Calculations with HSE06@PBE in GPAW are used to find which of 9 films that contain aluminium reaches an electron affinity of 3.4 eV, within 0.1 eV. We go through the candidates one by one. These results rest on structures relaxed with PBE, which is another method than the one used here. Before we begin, it helps to see what is known. Earlier calculations give the following band gaps for the candidates.

```
candidate          crystal structure                    film  band gap (eV)
Al2InN3(11-20)                  P3m1                   8.1 Å            2.1
Al5B5As2N8(11-20)                  –  7 Å, As at the surface            2.4
Al2Ga3As5(100)                  Imm2                   8.1 Å            1.8
Al2GaAs3(100)                   Imm2                   4.1 Å            2.6
AlIn2N3(100)                  Cmc2_1                  10.3 Å            1.8
Al2AsP(11-20)                    R3m                   7.9 Å            2.0
AlGa2As2P(100)                  Imm2                   6.0 Å            1.0
AlGaInN3(11-20)                 P3m1                   6.6 Å            2.1
AlGaO3(0001)                     R-3                  17.9 Å            5.3
```

Earlier results for films that contain aluminium show that those with a larger band gap mostly have a smaller electron affinity. We use this to guide the choice.

Our first calculation is for AlGaInN3(11-20). The electron affinity is 4.2 eV. The value is above the target. We therefore choose Al2GaAs3(100), which has a larger band gap of 2.6 eV, and obtain 3.4 eV. This crystal meets the target of 3.4 eV. The search took two runs.